Among 11 crystals that contain aluminium, we seek one whose band gap is 0.51 eV within 0.03 eV, calculating candidates one by one with LDA in SIESTA 5.4.2. For each candidate, the mean atomic mass is available beforehand, as shown below.

| candidate | structure | mean atomic mass (u) |
|---|---|---|
| Al5SbAs2P2 | R3m | 47 |
| Al2GaIn4P7 | R3m | 57 |
| AlBPN | P-6m2 | 21 |
| AlIn4Sb2As3 | R3m | 95 |
| Sc4AlInN6 | Cmmm | 34 |
| Al2Au2C3 | R3m | 69 |
| Al5Co2 | C2/m | 36 |
| Al4In2Sb5N | P3m1 | 80 |
| Al3Ga2InSb6 | Pm | 89 |
| Al2CO | I-42d | 20 |
| Al2GeTe4 | R-3m | 91 |

Among crystals that contain aluminium, a higher mean atomic mass has generally gone together with a smaller band gap in earlier results. The search makes use of this. First in line is Al5Co2, with a calculated band gap of 0.00 eV. The value lies below the target, and Al2CO, whose mean atomic mass of 20 u is lower, is tried next. The result is 1.79 eV. A straight line through the last two results puts the target at a mean atomic mass of about 31 u. Of the remaining candidates, Sc4AlInN6 comes nearest (34 u), and it gives 0.25 eV. As the result falls short of the target, the next candidate should have a lower mean atomic mass. AlBPN, with 21 u, yields 0.51 eV. The target of 0.51 eV is matched to within the tolerance, and the search among the crystals stops here.